At what share of Sb replaced by As does AlGaIn2Sb4 (Cm) reach a lattice parameter c of 7.180 Å, within 0.030 Å? To find out, I run calculations with PBEsol in VASP. For reference, the settings that can be run are 0, 25, 50, 75 and 100 %. Values in between cannot be computed directly.

At 0 % the result is 7.745 Å. The value from the first run, taken at an end of the range, was too high. The settings left to try all lie on the same side of it. Of these, 50 % is next, with a result of 7.481 Å.

Closer, but not there yet. I continue to 75 % and get 7.336 Å. That moved toward the target without reaching it. Going further, to 100 %, gives 7.197 Å. The result is within the tolerance, so no further runs are needed. The search took four runs in total.